Target: a lattice parameter b of 3.445 Å for PtWSe2S2 (C2/m), within 0.002 Å. Parameter: pressure. Method: r2SCAN+rVV10 in the unnamed plane-wave code. Permitted settings for the runs: 0, 1, 2 and 3 GPa.

The first run, at 0 GPa, gives 3.484 Å. Given that the present value is too high and that pressure usually shortens the lattice parameters, the appropriate next setting is 2 GPa. It gives 3.457 Å. The linear estimate is 2.9 GPa. The next run is therefore at 3 GPa, and it gives 3.445 Å. The deviation from the target is within the tolerance, which ends the search.